The task was to find the thickness of a film with (11-20) faces that brought the mean nearest-neighbour distance of B2PN (R3m) to 1.617 Å, within 0.002 Å. Calculations were done with PET-OMat-S in UPET. Runs were possible only at 4.3, 7.2, 10.1 and 13 Å.

The search began at 7.2 Å, with a result of 1.635 Å. The result exceeded the target. To find the direction, a second run followed at 4.3 Å, which gave 1.616 Å. This was within the tolerance, and the search ended after two runs.